Target: a defect formation energy of 0.88 eV, within 0.09 eV. The candidates are 13 point defects in crystals that contain bismuth. We run PBE+D3(BJ) calculations in VASP, one crystal after another.

For each candidate, the outward shift of the neighbours is known from earlier calculations. The table lists these values.

| candidate | crystal structure | defect | mean outward shift of neighbours (Å) |
|---|---|---|---|
| BiSbSe2 | P3m1 | Se-on-Bi antisite (site 2 of 3), cell of 36 atoms | -0.072 |
| Bi2Sb2Te3Se3 | R3m | Sb-on-Bi antisite (next to 3 Se and 3 Te), cell of 30 atoms | -0.052 |
| Bi3SbTe5S | Pm | Bi vacancy (site 2 of 3), cell of 29 atoms | -0.062 |
| Bi3Sb3Te8Se | Cm | Sb-on-Bi antisite (site 2 of 3), cell of 30 atoms | -0.053 |
| BiSb3Te5Se | R3m | Te-on-Sb antisite (site 2 of 3), cell of 30 atoms | 0.024 |
| BiSbTe2Se | R3m | Sb-on-Bi antisite, +2.4% biaxial strain in the (0001) plane, cell of 35 atoms | -0.048 |
| BiSe | P-3m1 | Se vacancy (site 1 of 3), cell of 35 atoms | -0.251 |
| BiSeI | Pnma | Bi vacancy, cell of 23 atoms | -0.556 |
| BiSb3Te4Se2 | Pm | Bi-on-Sb antisite (site 1 of 3), cell of 30 atoms | 0.058 |
| Bi2Sb2Se3S3 | R3m | Se vacancy (site 2 of 3), cell of 29 atoms | -0.177 |
| Bi3SbTe5Se | Cm | Se-on-Te antisite (site 2 of 5), cell of 30 atoms | -0.084 |
| BiSb3Te3Se3 | R3m | Se vacancy (next to 6 Sb), cell of 29 atoms | -0.131 |
| Bi2Te2Se | R3m | Te-on-Se antisite, cell of 35 atoms | 0.077 |

Among point defects in crystals that contain bismuth, a larger outward shift of the neighbours mostly goes with a lower defect formation energy. This comes from earlier results. It helps us pick the next candidate. For the Bi vacancy in Bi3SbTe5S, the first candidate, we get 1.93 eV. Too high. We move to a larger outward shift of the neighbours and try the Te-on-Se antisite in Bi2Te2Se (0.077 Å). The result is 0.31 eV. A straight line through the last two points hits the target near an outward shift of the neighbours of 0.028 Å. The best remaining match is the Te-on-Sb antisite in BiSb3Te5Se, at 0.024 Å. Its result is 0.83 eV. The result is close enough to the target. So this crystal is the one we wanted.